This section describes a search for the biaxial strain in the (100) plane at which the calculated mean nearest-neighbour distance of Au3Pd2Ir (C2/m) equals 2.7639 Å within 0.0030 Å. All runs used PBEsol as implemented in VASP 6.6.1. Runs are available at -2.4, -1.6, -0.8 and 0 % and at no other settings.

At 0 %, the calculated value is 2.7795 Å.
The current value is too high. As stretching a crystal usually moves its atoms apart, the appropriate next setting is -0.8 %, and this yields 2.7622 Å.
With the target of 2.7639 Å now matched within the tolerance, the search ends after two runs.
Interpolation between the calculated points suggests that exactly 2.7639 Å corresponds to approximately -0.721 %.